The aim here is to find the strain along [1-100] under uniaxial stress that gives SiC (wurtzite) a mean nearest-neighbour distance of 1.889 Å, within 0.001 Å. All runs use PET-MAD-S 1.6, in UPET 0.3.1. The calculations cover only the settings -1.2, 0, +1.2 and +2.4 %.

The search starts at 0 %. This gives 1.885 Å. So far the value is too low. It is known that stretching a crystal usually moves its atoms apart. The search therefore moves to +2.4 %, which gives 1.893 Å. A linear estimate from the last two runs puts the target near +1.2 %. The closest available setting is +1.2 %, which gives 1.889 Å. With this, the target is reached. Three runs were needed in total.